Problem: at which biaxial strain in the (010) plane does the density of W2TeS3 (Imm2) reach 8.30 g/cm³, within 0.02 g/cm³? Calculations with PBE+D3(BJ) in VASP answer this. Runs can be done only at -1.2, 0, +1.2 and +2.4 %.

A first calculation at -1.2 % yields 8.62 g/cm³. Next step: 0 %, chosen because the value is too high and stretching a crystal usually lowers its density. This run gives 8.46 g/cm³.

By a linear estimate from the last two runs, the target lies near +1.2 %. The closest setting available, +1.2 %, gives 8.29 g/cm³. The search therefore ends here, after three runs, with a result close enough to 8.30 g/cm³.